Among 13 crystals that contain antimony, one is sought whose mean nearest-neighbour distance lies within 0.030 Å of 2.711 Å. The mean nearest-neighbour distance is obtained candidate by candidate from PBEsol calculations in VASP. For all candidates the mean atomic mass is available in advance:

| candidate | mean atomic mass (u) |
|---|---|
| Ba2LaSbO6 (C2/m) | 63.13 |
| BiSbO4 (C2/c) | 65.79 |
| Sb2TeSe (R-3m) | 112.52 |
| ScPb2SbO6 (Fm-3m) | 67.71 |
| AlGa4Sb5 (Cm) | 91.47 |
| Ga3InSb2N6 (P3m1) | 54.30 |
| Al2In2SbP3 (Amm2) | 62.29 |
| GaB3Sb2P2 (Cmm2) | 50.95 |
| Ga2In2SbP3 (Pm) | 72.97 |
| Ga4SbAs3 (P6_3mc) | 78.18 |
| GaInSb2 (Ima2) | 107.02 |
| RbSn2Sb3O12 (R-3) | 48.90 |
| Al4Sb3P (I-42m) | 63.02 |

In earlier results for crystals that contain antimony, those with a higher mean atomic mass have mostly shown a larger mean nearest-neighbour distance. The search makes use of this.

The first candidate is AlGa4Sb5, with a mean nearest-neighbour distance of 2.645 Å. The result falls short of the target. The next candidate is therefore GaInSb2, whose mean atomic mass is higher at 107.02 u, and it yields 2.697 Å. That result is within the tolerance, and this crystal is therefore the one sought.